Using PBE in GPAW 26.7.0, I search for the share of Al replaced by Co at which the lattice parameter a of Al (fcc) equals 3.9451 Å, within 0.0500 Å. The settings at which I am able to carry out runs are 0, 25, 75 and 100 %.

I start with a run at 25 % and obtain 3.7979 Å. This falls short of the target. To learn which way the value moves, I need a second run, and at 75 % I get 3.5832 Å. The value moved away from the target. Going the other way, to 0 %, I get 4.0453 Å. I have to stop here without a setting that works. The target, 3.9451 Å, falls between the results for 0 % and 25 %, and these are adjacent settings. The nearer result belongs to 0 % (4.0453 Å). Linear interpolation gives about 10 % for the target.